The aim was to find the biaxial strain in the (001) plane at which the product of resistivity and mean free path of WSi2 (I4/mmm) came to 41.45 ×10⁻¹⁶ Ω m², within 0.40 ×10⁻¹⁶ Ω m². The runs used PBEsol in GPAW 26.7.0. Only a fixed set of settings was available for the simulations: -2.25, -1.5, -0.75 and 0 %.

The search began at -2.25 %, which gave 38.25 ×10⁻¹⁶ Ω m².

An extreme setting opened the search and produced a value below the target. The next step therefore went the only way left, to -0.75 %, where the result was 44.69 ×10⁻¹⁶ Ω m².

A straight line through the last two runs reached the target at about -1.50 %. The nearest available setting was -1.5 %, which gave 41.51 ×10⁻¹⁶ Ω m².

That was close enough to 41.45 ×10⁻¹⁶ Ω m², and the search ended after three runs.